# Search over strain along [11-20] under uniaxial stress for a wanted volume per atom of InAgO2 (R-3m)

At which strain along [11-20] under uniaxial stress does the volume per atom of InAgO2 (R-3m) reach 14.92 Å³ within 0.01 Å³? Determined by calculations with PET-OMat-S+D3(BJ) in UPET. The available settings are limited to -3, -2, -1 and 0 %.

Run 1 at 0 %: 14.99 Å³.

-2 % comes next, because the value is too high and stretching a crystal usually gives it more volume. It yields 14.84 Å³.

By a straight line through the last two runs, the target lies at about -0.9 %. Run at -1 %, the nearest available: 14.91 Å³.

The search is complete after three runs, as this result lies within tolerance.